Which biaxial strain in the (001) plane brings the mean nearest-neighbour distance of Nb4VC2N3 (Cm) to 2.140 Å, within 0.001 Å, was established by successive PET-OMat-S calculations with UPET 0.3.1. Only the settings -3, -2, -1 and 0 % can be examined, as the runs are restricted to these values.

Starting at 0 %, the calculation gives 2.144 Å. Because stretching a crystal usually moves its atoms apart, a result that is too high points to the side of the range where -2 % lies, and the run at that setting gave 2.131 Å.

From the last two runs, a linear estimate puts the target at roughly -0.6 %. The closest setting that can be used is -1 %, where the value is 2.140 Å. This lies within the tolerance, and the search ended there.